The aim is to find the strain along [001] under uniaxial stress at which the volume per atom of Al2NiCu (P4/mmm) reaches 12.716 Å³, within 0.004 Å³. This is determined by calculations with PBE in Quantum ESPRESSO 7.5. Runs are restricted to the settings 0, +1, +2 and +3 %.

At +1 %, the first run yields 12.671 Å³. At this stage the result was too low. It is known that stretching a crystal usually gives it more volume. Accordingly, the search moved to +3 %, where the calculated value was 12.744 Å³. A straight line through the last two runs reaches the target at about +2.2 %. The nearest available setting, +2 %, gives 12.716 Å³. This result lies within the tolerance, and the search ended.

The following table gives all runs in order of execution.

| strain (%) | volume per atom (Å³) |
|---|---|
| 1 | 12.671 |
| 3 | 12.744 |
| 2 | 12.716 |